Among 11 films that contain chlorine, one with an ionisation energy of 6.0 eV (tolerance 0.1 eV) is sought. Candidates are calculated one by one using r2SCAN in the unnamed plane-wave code.

Starting point: band gap per candidate, from earlier calculations.

| candidate | crystal structure | film | band gap (eV) |
|---|---|---|---|
| Sr3Hg2PbCl12(11-20) | – | 8 Å, Hg at the surface | 2.719 |
| Cs2SnCl6(111) | Fm-3m | 12.4 Å | 3.359 |
| SrCl2(100) | Pnnm | 6.6 Å | 5.837 |
| Ca3Cl2F4(111) | – | 9 Å, Cl at the surface | 6.183 |
| BaCl2(10-10) | P-62m | 13.8 Å | 5.296 |
| Ca2BrCl3(11-20) | P-6m2 | 4.7 Å | 5.388 |
| Sr3Ge2PbCl12(11-20) | – | 8 Å, Ge at the surface | 3.593 |
| SrBiClO2(100) | Cmcm | 8.5 Å | 2.055 |
| Cs2TeCl6(111) | Fm-3m | 6.0 Å | 3.039 |
| CaClF(11-20) | P6_3/mmc | 5.9 Å | 5.703 |
| Li5NCl2(11-20) | R-3m | 3.6 Å | 1.455 |

Guiding rule, from earlier results for films that contain chlorine: the band gap and the ionisation energy mostly rise together, so a larger band gap points to a higher ionisation energy.

The first candidate is Cs2TeCl6(111). Its ionisation energy comes out as 6.2 eV.

The value exceeds the target. Next is Sr3Hg2PbCl12(11-20), which has a smaller band gap (2.719 eV). Result: 6.6 eV.

Against the rule of thumb, the result for Sr3Hg2PbCl12(11-20) increased the distance to the target. Band gap does not account for everything, so further candidates are calculated. Since the result is above target, SrBiClO2(100) is chosen for its smaller band gap of 2.055 eV. It gives 6.0 eV.

This crystal meets the target, and no further candidates need to be checked.